We look for the share of O replaced by N at which the distance to the site's neighbours of Ga4SiSnO10 (Amm2) reaches 1.930 Å, within 0.002 Å, using PBEsol in the unnamed code. Only the settings 0, 3.33, 5 and 10 % are available for runs.

At 0 %, the first result is 1.905 Å. Because the first run already sat at one end of the range and came out too low, the search can only move to one side. With 3.33 %, the result is 1.926 Å.

Still short of the target, though in the right direction, we continue to 10 % and get 1.940 Å. A straight line through the last two runs reaches the target at about 5.2 %. The nearest available setting is 5 %, which gives 1.931 Å. That is close enough to the target of 1.930 Å, and the search stops here.